# Search among crystals that contain germanium for a given band gap

Target for this search: a band gap of 3.864 eV, within 0.100 eV, among 9 crystals that contain germanium. The candidates are calculated one by one with HSEsol in VASP 6.6.1. All calculations start from geometries relaxed with LDA.

The mean atomic mass of each candidate, known beforehand, is given in the table below.

| candidate | structure | mean atomic mass (u) |
|---|---|---|
| Si4Ge3Sn | Pmm2 | 56.1 |
| Si3Ge | P3m1 | 39.2 |
| Si3Ge4Sn | P-43m | 61.7 |
| SiGe9 | R3m | 68.2 |
| LaNbGe2O8 | I-4m2 | 42.1 |
| GeO2 | P4_2/mnm | 34.9 |
| Hf2SiGeO8 | I-4 | 48.8 |
| GeTe | R3m | 100.1 |
| LaNbSiGeO8 | I-4m2 | 38.4 |

Earlier results for crystals that contain germanium show that those with a higher mean atomic mass mostly have a smaller band gap. This trend guides the choice of candidates here. The search began with Si3Ge4Sn. Its band gap came out as 0.782 eV. The value lies below the target. The next calculation was for GeO2, which has a lower mean atomic mass (34.9 u), and the result was 3.843 eV. The result for GeO2, 3.843 eV, meets the target. It was found after two runs.